# Finding the share of P replaced by As that gives Cd2SiGeP4 (I-4) a chosen formation energy

The question here is at which share of P replaced by As the formation energy of Cd2SiGeP4 (I-4) reaches −0.129 eV/atom, to within 0.004 eV/atom. We answer it with PET-OMAD-S calculations in UPET. Keep in mind that the search is limited to the settings 0, 25, 50, 75 and 100 %, because runs can only be carried out at these.

At 50 %, the starting point, the calculation yields −0.109 eV/atom.

We are above the target. To learn which way to go, we need a second run, and at 0 % it gives −0.152 eV/atom.

Assuming the result changes linearly through the last two runs, the target lies at about 27 %. Using the nearest possible setting, 25 %, we obtain −0.131 eV/atom.

This meets the target within the tolerance, and the search stops here. All together, three runs were made.